Finding the biaxial strain in the (001) plane at which Al4CoNiPt2 (Amm2) reaches a target density

To find the biaxial strain in the (001) plane that brings the density of Al4CoNiPt2 (Amm2) to 9.689 g/cm³ (tolerance 0.020 g/cm³), we ran a series of PBEsol calculations in VASP. Within this study, runs can be made at 0, +1.5, +3 and +4.5 % and at no other setting.

Our initial setting of 0 % gives 9.818 g/cm³. At this stage the result was too high. It is known that stretching a crystal usually lowers its density, so +3 % was chosen next, giving 9.526 g/cm³. Linear estimation from the last two results places the target near +1.3 %, so we ran +1.5 %, which yields 9.684 g/cm³. Since this result is within the tolerance, no further runs were needed. In total, the search took three runs.